Using MN15 in VASP, we calculate the band gap of 12 crystals that contain gallium, one at a time, until we find one at 2.7 eV within 0.2 eV. For the geometry, we relied on structures that had already been relaxed with r2SCAN. The table below lists the mean atomic mass of each candidate, which is already known.

```
candidate     structure  mean atomic mass (u)
AlGaIn4N6          P3m1                 53.34
GaAlN2             P3m1                 31.18
AlGaIn4As6         P3m1                 83.79
Ga5SbAs4           Imm2                 77.01
KGaTe2            I-42d                 91.01
AlGaIn4P6          P3m1                 61.82
GaInAsP            Pmm2                 72.61
GaAlN2            I-42d                 31.18
GaAlN2            P-4m2                 31.18
GaAgTe2           I-42d                108.20
GaAs        zinc blende                 72.32
Zn2GaCuS4         I-42m                 49.03
```

When choosing among crystals that contain gallium, it helps that a higher mean atomic mass has mostly gone with a smaller band gap in earlier results for such crystals. We let this guide the search.

First up is Ga5SbAs4. Its band gap is 2.2 eV. That is too low, so next we take a crystal with a lower mean atomic mass: GaAs, whose mean atomic mass is 72.32 u. It gives 2.8 eV. With that, this crystal meets the target of 2.7 eV, and no further candidates need checking.